## Search for the biaxial strain in the plane normal to [001] that yields a specified shortest interatomic distance in Sn (I4_1/amd)

For Sn (I4_1/amd), the biaxial strain in the plane normal to [001] is sought at which a shortest interatomic distance of 2.989 Å is obtained, with a tolerance of 0.006 Å. All runs were carried out with PBE in the unnamed code. The set of settings for which runs are possible is limited to -4.86, -3.41, -1.82, -0.69, -0.45 and 0 %.

The initial run is performed at -1.82 % and gives 3.032 Å. It is known that stretching a crystal usually moves its atoms apart. With the value so far too high, -4.86 % was therefore calculated next, giving 2.953 Å. The last two runs define a straight line that meets the target near -3.47 %. The closest setting that can be used is -3.41 %, which gives 2.991 Å. This result meets the target within the tolerance. The search was accordingly concluded, three runs having been made in all.